### Si4SnC5 (P3m1): locating the biaxial strain in the (0001) plane that yields a chosen maximum zone-centre phonon frequency without LO shift

Using PET-OMAD-S in UPET, runs on Si4SnC5 (P3m1) are made at several values of biaxial strain in the (0001) plane until the maximum zone-centre phonon frequency without LO shift comes to 888.6 cm⁻¹, within 1.0 cm⁻¹. Only the settings -0.8, 0, +0.8 and +1.6 % were available for the calculations.

The initial run at 0 % returned 896.8 cm⁻¹. As the value is too high and the direction is not yet known, a second point was calculated at +1.6 %. The result was 882.9 cm⁻¹. A straight line through the last two runs reaches the target at about +0.94 %. The nearest available setting, +0.8 %, gave 888.9 cm⁻¹. The run at +0.8 % gives 888.9 cm⁻¹, which satisfies the target. This concludes the search, which required three runs.